### Finding the share of As replaced by P that gives AlAsO4 (I-4) a chosen lattice parameter c

For AlAsO4 (I-4), the share of As replaced by P is sought at which the lattice parameter c comes to 7.55 Å (within 0.01 Å). The runs use PBE in Quantum ESPRESSO. Runs are possible only at the following settings: 0, 25, 50, 75 and 100 %.

First run: 75 %, giving 7.52 Å. This is too low, and one run does not show which way to go. A second run at 50 % gives 7.55 Å. That is within the tolerance. The search stops here, after two runs.